The question addressed was at what strain along [010] under uniaxial stress the volume per atom of Cs2TeSe2 (Cmc2_1) would be 41.5 Å³, with a tolerance of 0.1 Å³. It was answered by a series of PBE calculations in GPAW. Runs were possible only at the following settings: -0.8, 0, +0.8 and +1.6 %.

At 0 %, the initial calculation yielded 41.2 Å³. The current value was too low, and because stretching a crystal usually gives it more volume, the search turned to the side this implied. At +0.8 % the result was 41.3 Å³. Since the last step had not gone far enough, the next run was made beyond it, at +1.6 %, yielding 41.5 Å³. This value satisfied the tolerance set for the target, and the search finished after three runs in total.